Band gap of MoO3 (single layer) as a function of biaxial strain in its plane

The biaxial strain in its plane at which the band gap of MoO3 (single layer) reaches 1.58 eV, within 0.03 eV, is sought by calculations with PBE in VASP. The available settings are limited to -1.6, -0.8, 0, +0.8 and +1.6 %.

A first run is made at 0 % and gives 1.88 eV. This is too high, and one run does not show which way to go, so a second run is made at +0.8 %. It gives 2.01 eV. A straight-line estimate through the last two points gives about -1.85 %. The nearest available setting is -1.6 %, and it yields 1.60 eV. The result is close enough to 1.58 eV, so the search is ended. In total, three runs were made.